This section looks for the pressure at which In2AsP (P-4m2) has a minimum optical phonon frequency of 54.0 cm⁻¹. A deviation of 0.4 cm⁻¹ is allowed. The calculations use PBE in GPAW 26.7.0. Runs are possible only at the following settings: 0, 1, 2 and 4 GPa.

The search begins at 4 GPa. Here the result is 49.9 cm⁻¹. The first result, taken at the outermost setting, was under the target. The search can only move one way from there, so 2 GPa followed, giving 54.0 cm⁻¹. This is within the tolerance. The search is complete.